Search among crystals that contain silicon for a given band gap

Among 12 crystals that contain silicon, we look for one with a band gap of 1.255 eV, to within 0.200 eV. Candidates are calculated one after another with PBE+D3 in GPAW 26.7.0. The following table lists the formation energy of each candidate, known from earlier calculations.

| candidate | structure | formation energy (eV/atom) |
|---|---|---|
| SiAs2O7 | P6_3/m | -1.4934 |
| MgSiN2 | R3m | -0.8831 |
| ZnSiN2 | P3m1 | -0.4965 |
| SiS2 | I-42d | -0.7206 |
| SiP2O7 | P6_3/m | -2.2505 |
| SiS2 | CdI2 type | -0.6548 |
| SiS2 | Ibam | -0.7338 |
| Si4SnC5 | I-4 | -0.0283 |
| SiGeSn2 | P-4m2 | 0.0898 |
| CdSiN2 | R3m | -0.1326 |
| ZnSiN2 | R3m | -0.5100 |
| Li2ZnSi2O6 | P2 | -2.3634 |

Within crystals that contain silicon, earlier results show that candidates with a higher formation energy mostly have a smaller band gap. The next candidate is chosen accordingly.

For SiP2O7, the first candidate, the calculated band gap is 5.750 eV. Too high. Next is a crystal with a higher formation energy, namely CdSiN2 (-0.1326 eV/atom), which gives 0.000 eV. The linear estimate from the last two results is a formation energy of about -0.5949 eV/atom. The closest remaining candidate is SiS2 (CdI2 type), at -0.6548 eV/atom, which gives 1.335 eV. This is the crystal that was looked for. The search took three runs.